Objective: a minimum direct gap of 1.024 eV ± 0.050 eV for Ga2TeSe (P6_3mc), reached by adjusting the number of layers. Method: HSE06@PBE, run in GPAW. Relaxation of the structures had been done separately with r2SCAN+D3(BJ). The available settings are limited to 1, 2, 3 and 4 layers, and no runs are possible in between.

A first run at 1 layer gives a value of 1.996 eV. With 3 layers, the next run gives 1.311 eV. This follows from the first run, which used the outermost setting and returned a value that was too high, so only one side of the range was left to search. The value moved toward the target without reaching it. A run further on, at 4 layers, yields 1.034 eV. This agrees with the target within tolerance, which ends the search.